The aim is to find the shear strain between [001] and [100] at which the mean nearest-neighbour distance of SrWO4 (I4_1/a) reaches 1.9572 Å, within 0.0004 Å. This is determined by calculations with PET-OMat-S in UPET. Calculations are available only at the following settings: 0, +1.5, +3 and +4.5 %.

The first run, at +1.5 %, gives 1.9543 Å. The value is too low. One run does not indicate the direction, so a second run follows at +3 %, giving 1.9515 Å.

A linear estimate based on the last two runs points to about −0.1 %, and the nearest available setting, 0 %, yields 1.9574 Å. The result agrees with the target of 1.9572 Å within the tolerance, so no further runs were made.